Finding the pressure that gives Ni3Pd (Fm-3m) the mean nearest-neighbour distance I want

Which pressure brings the mean nearest-neighbour distance of Ni3Pd (Fm-3m) to 2.445 Å, within 0.001 Å, can be answered with PBEsol calculations in the unnamed plane-wave code, and that is what was done here. Only 0, 2.5, 5 and 7.5 GPa are available as settings for the runs.

The search begins at 5 GPa, which gives 2.454 Å.

At this point the result is too high. We know that pressure usually brings the atoms closer together, so the search moves to 7.5 GPa, and that run gives 2.445 Å.

The result is within the tolerance, which ends the search after two runs.